Screening of crystals that contain iodine for a target maximum zone-centre phonon frequency without LO shift

Among 11 crystals that contain iodine, a crystal with a maximum zone-centre phonon frequency without LO shift of 335 cm⁻¹ within 9 cm⁻¹ is sought. The maximum zone-centre phonon frequency without LO shift is calculated for one candidate at a time, with PBEsol in Quantum ESPRESSO. The table below lists the volume per atom of each candidate, taken from earlier calculations.

```
candidate,volume per atom (Å³)
SrIF (P4/nmm),26.20
RbAgI2 (P-3m1),35.45
CaIF (P4/nmm),23.76
Tl2IBr (P4/mmm),38.22
Cs2IF (P4/mbm),39.22
NaIO2F2 (Cmcm),15.57
Cd2PI (R3m),30.95
Cu3IO (Pm-3m),14.27
CsCu2I3 (Cmcm),33.25
Hg2IBr (I4mm),32.11
PbIF (P4/nmm),26.18
```

A trend is known from earlier results for crystals that contain iodine: a larger volume per atom mostly goes with a lower maximum zone-centre phonon frequency without LO shift. It is applied here to guide the choice.

For NaIO2F2, the first candidate, a maximum zone-centre phonon frequency without LO shift of 819 cm⁻¹ is obtained. With the result too high, RbAgI2 is calculated next, as its volume per atom of 35.45 Å³ is larger. The value obtained is 97 cm⁻¹. By linear estimate, the target corresponds to a volume per atom of about 28.90 Å³. The next candidate is therefore Cd2PI, whose volume per atom is 30.95 Å³. It gives 299 cm⁻¹. A smaller volume per atom is sought because the last value is too low. The candidate SrIF (26.20 Å³) is taken and gives 289 cm⁻¹. A step away from the target is seen for SrIF, against the rule of thumb. The volume per atom is thus not all that matters. The search is resumed. With the result too low, CaIF is calculated next, as its volume per atom of 23.76 Å³ is smaller. The value obtained is 331 cm⁻¹. The crystal sought is thereby found, and no further candidates are examined.